r2SCAN calculations in the unnamed code, one candidate at a time, are used to find which of 12 crystals that contain sulfur reaches a density of states near the Fermi level of 0.44 states/eV per atom within 0.01 states/eV per atom. Geometries come from an earlier relaxation with PBEsol. Each candidate's mean atomic mass is available beforehand:

```
candidate  structure  mean atomic mass (u)
Na2VCS         P-6m2                 28.20
CaFeSO        P6_3mc                 36.00
LiNiSO          P3m1                 28.42
Rb2VCS         P-6m2                 53.19
Pt2TeSe2S         Cm                117.96
Zn2SeS          R-3m                 60.45
FeCoS2          Imm2                 44.72
ZnCoPb2S4     P4/mmm                 83.37
VIn2CS         P-6m2                 64.93
NbSbS4          Cmmm                 57.15
SnPbSO2         I4mm                 77.99
Hf2TiS6         Immm                 66.36
```

Guided by earlier results, in which crystals that contain sulfur with a higher mean atomic mass mostly show a lower density of states near the Fermi level, the search proceeds accordingly. We start with Rb2VCS, whose density of states near the Fermi level comes out as 0.58 states/eV per atom. To lower the result, the next candidate has a higher mean atomic mass: SnPbSO2 at 77.99 u, yielding 0.30 states/eV per atom. A straight line through the last two results puts the target at a mean atomic mass of about 65.59 u. Of the remaining candidates, VIn2CS (64.93 u) comes nearest and gives 0.45 states/eV per atom. This crystal meets the target of 0.44 states/eV per atom, ending the search after three runs.